### Worked exercise: searching crystals of three elements for a given minimum direct gap

Among 12 crystals of three elements, one with a minimum direct gap of 4.85 eV, within 0.10 eV, is to be found. Candidates are calculated one by one with WC in GPAW. The atomic positions and cell shapes come from an earlier relaxation with PBEsol.

For each candidate, the mean atomic mass is known in advance. It is listed here.

| candidate | structure | mean atomic mass (u) |
|---|---|---|
| SrTiO3 | Imma | 36.70 |
| Al3GaO6 | R3 | 24.67 |
| Sn2OF2 | P4_2/nmc | 58.28 |
| Sr4As2O | I4/mmm | 73.76 |
| Ta3NbO10 | Amm2 | 56.84 |
| Si3GeO8 | P3 | 23.74 |
| LaTaO4 | P-4m2 | 63.98 |
| Ag5AsS4 | Cmc2_1 | 74.25 |
| Y3TaO7 | C222_1 | 50.88 |
| Cd3Te3O10 | P2_1 | 55.00 |
| NaTaO3 | Cmcm | 50.39 |
| NaIO4 | I4_1/a | 35.65 |

Earlier calculations on crystals of three elements show that the minimum direct gap mostly decreases as the mean atomic mass increases. This rule, which we apply only to crystals of three elements, guides the choice.

1. Starting with NaIO4, we find a minimum direct gap of 2.12 eV.
2. The result is below the target. The next candidate should have a lower mean atomic mass, so we take Si3GeO8 (23.74 u) and obtain 4.83 eV.

Since this crystal meets the target, the search is finished after two runs.